Target: an in-plane stress of 5.412 GPa for Zr2AlRh4Sb (R-3m), within 0.500 GPa. Setting: biaxial strain in the (0001) plane. Method: PBEsol in the unnamed code. The available settings are limited to -2, -1, +1 and +2 %.

Run one is at +1 % and comes out at 2.624 GPa.

The value so far is too low. Since more stretching needs more tensile stress, the next run uses +2 %, which gives 5.066 GPa.

Close enough to 5.412 GPa, so no further runs are needed.